The density of IrO2 (rutile) as a function of biaxial strain in the (110) plane, with a search for a target value

Using PET-MAD-S 1.6 in UPET, I searched for the biaxial strain in the (110) plane that gives IrO2 (rutile) a density of 11.267 g/cm³, within 0.040 g/cm³. Runs were possible only at -2, -1, 0, +1 and +2 %, so the answer is limited to these settings.

My first run is at 0 % and yields 11.658 g/cm³.

Because stretching a crystal usually lowers its density and the current value is too high, the next setting to try is +2 %. It gives 11.293 g/cm³.

This result is within the tolerance, which ends the search after two runs.